To find the pressure at which Os (hcp) has a density of 22.812 g/cm³ (within 0.020 g/cm³), I ran a series of PET-MAD-S 1.6 calculations with UPET. The calculations can only be done at 0, 2.5, 5 and 7.5 GPa, not at values in between.

The first run, at 0 GPa, gives 22.476 g/cm³. Because pressure raises the density, a result that is too low points toward 2.5 GPa. Running that setting gives 22.641 g/cm³. Following a linear estimate based on the last two runs, the target lies near 5.1 GPa. The nearest available choice, 5 GPa, gives 22.803 g/cm³. That meets the target within the tolerance, so we can stop here.